A search through films that contain oxygen for a given electron affinity

Which of 11 films that contain oxygen has an electron affinity of 5.40 eV, within 0.10 eV? To find out, the electron affinity is calculated with r2SCAN+D3(BJ) in the unnamed code, one candidate at a time. Before these calculations, the crystal structures had been relaxed with a different method, r2SCAN.

Each candidate's band gap has been calculated before, and those values are collected below.

| candidate | crystal structure | film | band gap (eV) |
|---|---|---|---|
| Nb2Cu3O8(001) | P-1 | 11.5 Å | 0.83 |
| Al2Ga2GeO8(001) | C2/m | 7.6 Å | 2.00 |
| Ga2O3(001) | C2/m | 22.6 Å | 1.74 |
| SrBiClO2(100) | Cmcm | 5.7 Å | 2.86 |
| Zn2CuAs2O8(001) | P-1 | 12.6 Å | 1.67 |
| ZrTiO4(110) | C2/m | 3.7 Å | 4.26 |
| La3LuO6(010) | Cm | 3.8 Å | 3.20 |
| KSbO3(10-11) | R-3 | 4.5 Å | 3.18 |
| Sr2HfSiO6(110) | Fm-3m | 10.9 Å | 1.75 |
| CdSnO3(11-20) | R-3 | 11.0 Å | 1.61 |
| NbAlO4(010) | Pbcn | 5.6 Å | 4.34 |

Past results for films that contain oxygen suggest that a larger band gap mostly comes with a smaller electron affinity. The search leans on that tendency when picking candidates.

The search starts with KSbO3(10-11), which gives 2.75 eV.

Being too low, the result points towards a smaller band gap, so CdSnO3(11-20) is tried next. Its band gap is 1.61 eV, and it yields 5.43 eV.

That falls inside the tolerance, so this is the crystal the search set out to find.